**Which of the crystals of space group Pm that contain sulfur has the required density**

Using VASP 6.6.1 at the r2SCAN level, we looked for a crystal among 9 crystals of space group Pm that contain sulfur whose density is 4.03 g/cm³, within 0.20 g/cm³, one calculation at a time. The candidates with their known mean atomic mass:

| candidate | mean atomic mass (u) |
|---|---|
| MgCdHg2SeS3 | 89.1 |
| MgZn3SeS3 | 49.4 |
| Zn4TeSe2S | 72.4 |
| KNaH2S2 | 21.4 |
| Hg2Pb6Se5S3 | 133.5 |
| Cd2Pb6Se5S3 | 122.4 |
| Zn2Pb6Se5S3 | 116.6 |
| Pb8TeSe3S4 | 134.4 |
| Pb4Te2SeS | 149.4 |

For crystals of space group Pm that contain sulfur, earlier results show that a higher mean atomic mass mostly goes with a higher density. The choice of candidate follows this. The first candidate is MgCdHg2SeS3, with a density of 5.72 g/cm³. The value is too high, so the next candidate, MgZn3SeS3, has a lower mean atomic mass (49.4 u). It yields 3.90 g/cm³. This crystal matches the target of 4.03 g/cm³, and the search stops.